An in-plane stress of 1.71 GPa, within 0.30 GPa, is targeted for La2O3 (P6/mmm) by varying the biaxial strain in the (0001) plane. All runs were made in VASP with r2SCAN. Apart from -2, -1, +1 and +2 %, no settings are accessible to the runs.

Starting at +2 %, the result is 3.37 GPa.

The value so far is too high. Since more stretching needs more tensile stress, the next run uses −1 %, which gives −1.77 GPa.

The linear estimate based on the last two points is about +1.0 %. Since +1 % is the nearest setting that can be used, it was run next and yields 1.69 GPa.

This falls within the tolerance, so the search is complete after three runs.